Here the question was which of 11 crystals that contain oxygen reaches a minimum direct gap of 1.37 eV, to within 0.20 eV. The candidates were done one after another with PBE+D4 in VASP. Before these calculations, the structures were relaxed with PBEsol, which is a different method from the one used for the values here. For each candidate, the mean atomic mass is already known, as listed below.

| candidate | mean atomic mass (u) |
|---|---|
| MgZnCd2O4 (Pm) | 47.31 |
| TeO3 (R-3c) | 43.90 |
| CaSO4 (F-43m) | 22.69 |
| AlBiO3 (P6_3/mmc) | 56.79 |
| Mg3ZnO4 (P3m1) | 25.29 |
| Al2GaInO6 (Cm) | 33.45 |
| Zn3CdSO3 (Pm) | 48.58 |
| Si2N2O (Cmc2_1) | 20.04 |
| Ag2HIO (Pnma) | 71.93 |
| InCu7O4 (C2/m) | 51.97 |
| MgAl4HgO8 (F-43m) | 32.92 |

Among crystals that contain oxygen, a higher mean atomic mass has mostly gone with a smaller minimum direct gap in earlier results. I used that to guide the choice. I started with CaSO4, which gives 5.02 eV. This is more than the target, which points toward a higher mean atomic mass. AlBiO3, with 56.79 u, gives 1.62 eV. The result is above the target. I therefore moved to a crystal with a higher mean atomic mass, namely Ag2HIO (71.93 u), which gives 1.49 eV. This is close enough to the target of 1.37 eV, so the search ends here, after three runs.